## Which share of W replaced by Mo gives the lattice parameter b we want for W2SeS3 (single layer)

We want the share of W replaced by Mo at which W2SeS3 (single layer) has a lattice parameter b of 5.4870 Å, to within 0.0004 Å. To find it we run PBEsol in GPAW 26.7.0 at several settings. Runs are possible only at 0, 25, 50, 75 and 100 %.

The first run, at 50 %, gives 5.4938 Å. Above target. To learn which way the value moves, we run at 100 % as well and obtain 5.4872 Å. That meets the target of 5.4870 Å within the tolerance, so no further runs are needed.